The target is an ionisation energy of 4.22 eV, within 0.05 eV. The candidates are 10 films that contain zinc. Each run uses PBE+D4 in CP2K on one candidate. These calculations start from structures relaxed with PBEsol.

The table shows the band gap for each candidate. These values were obtained in earlier calculations.

| candidate | crystal structure | film | band gap (eV) |
|---|---|---|---|
| ZnTe(10-10) | P6_3mc | 8.7 Å | 0.503 |
| ZnO(10-10) | wurtzite | 11.2 Å | 0.958 |
| MgZn2Te2Se(100) | Imm2 | 6.4 Å | 1.727 |
| Zn3SeS2(100) | Imm2 | 5.8 Å | 2.275 |
| ZnS(10-10) | P6_3mc | 4.4 Å | 0.772 |
| MgZnSe2(11-20) | P3m1 | 6.1 Å | 2.515 |
| Zn2HgSeS2(100) | Imm2 | 5.9 Å | 1.678 |
| CdZnS2(11-20) | P3m1 | 5.9 Å | 2.365 |
| ZnCdTe2(110) | I-42d | 8.9 Å | 1.716 |
| Zn2SeS(11-20) | P3m1 | 5.8 Å | 2.599 |

Among films that contain zinc, a larger band gap mostly goes with a higher ionisation energy. The search uses this to pick candidates.

1. The first candidate is Zn3SeS2(100). Its ionisation energy comes out as 5.87 eV.
2. Too high a value calls for a smaller band gap. The next candidate is ZnTe(10-10), at 0.503 eV. The result is 4.25 eV.

The result matches the target of 4.22 eV within the tolerance. The search ends with this crystal.